For BaMnSb2 (I4/mmm), the task is to find the strain along [110] under uniaxial stress at which the density comes to 5.852 g/cm³, give or take 0.004 g/cm³. The runs were done with r2SCAN in VASP. Keep in mind that we can only run the calculations at -1.5, -0.75, 0, +0.75 and +1.5 %, so the answer has to be one of those settings.

The first run, at 0 %, gives 5.835 g/cm³. The current result is too low, and stretching a crystal usually lowers its density. Putting those two together, the next setting to try was -0.75 %. It gave 5.855 g/cm³.

This result is within the tolerance, which ends the search. An interpolation between the runs puts exactly 5.852 g/cm³ at about -0.637 %.